The task is to find a share of Zr replaced by Hf for ZrO2 (Pca2_1). At that share of Zr replaced by Hf, the lattice parameter b should be 5.0335 Å, within 0.0020 Å. Calculations with r2SCAN+D3(BJ)-ATM in the unnamed code answer this. The settings at which a calculation may be performed are restricted to 0, 25, 50, 75 and 100 %.

The first result is 5.0437 Å. It comes from the run at 50 %. Too high so far. One point cannot show the trend. The next run is at 100 %, and it gives 5.0231 Å.

The last two runs give a straight line. That line hits the target at roughly 75 %. So the next run is at 75 %. It yields 5.0334 Å. This result is within the tolerance. In total the search used three runs.